Which of 9 crystals that contain silicon reaches a transverse speed of sound of 1.7 km/s, within 0.1 km/s? To answer this, I computed the transverse speed of sound of one candidate at a time with PBEsol in the unnamed code. From earlier calculations, I compiled the volume per atom of all candidates, as listed below.

```
candidate,structure,volume per atom (Å³)
WSiC2,R3m,11.513
CoSi2,fluorite,12.493
TaSi3C4,P3m1,11.233
TiTaSi4,F222,14.051
Si4SnC5,P3m1,11.391
Ti3MoSi4,Pmm2,14.485
SiGe2Pb3,P3m1,30.962
NbSi3C4,P3m1,11.222
TaSi2,Fddd,14.363
```

The choice of candidates was guided by earlier results for crystals that contain silicon, in which a larger volume per atom was mostly accompanied by a lower transverse speed of sound.

I began with Si4SnC5 and found a transverse speed of sound of 6.0 km/s.

The result lies above the target, which calls for a larger volume per atom. I took SiGe2Pb3, at 30.962 Å³, and its calculation gave 1.7 km/s.

The crystal thus meets the criterion, and the search was complete after two runs.